The strain normal to the plane of Al4C3 (R-3m) as a function of biaxial strain in the (0001) plane: search for the target value

The biaxial strain in the (0001) plane at which the strain normal to the plane of Al4C3 (R-3m) reaches -0.286 % within 0.030 % is sought. It is determined by PBEsol calculations with VASP 6.6.1. The settings available for runs are limited to -1, -0.5, +0.5 and +1 %.

At -1 %, a value of 0.298 % is obtained. It is known that a crystal that is stretched in a plane usually gets thinner across it. With the current value too high, +0.5 % was therefore chosen next, and -0.146 % was obtained.

Linear estimation from the last two runs gives about +0.97 %. The run is made at +1 %, the closest available, with the result -0.290 %. With this, -0.286 % is matched within the tolerance after three runs, and the search is closed.

Listed below are all of the runs mentioned, in the order in which they were performed.

| strain (%) | normal strain (%) |
|---|---|
| -1 | 0.298 |
| 0.5 | -0.146 |
| 1 | -0.290 |